Finding the right strain along [0001] under uniaxial stress for a target band gap of TeSeO6 (R-3)

We want to find the strain along [0001] under uniaxial stress at which TeSeO6 (R-3) has a band gap of 1.653 eV, to within 0.010 eV. The calculations use r2SCAN in the unnamed code. Keep in mind that the runs are limited to -1.2, 0, +1.2 and +2.4 %.

At +1.2 %, the first result is 1.471 eV.

Too low so far. A second run at -1.2 %, to learn the direction, gives 1.648 eV. This is within the tolerance, and no further runs are needed.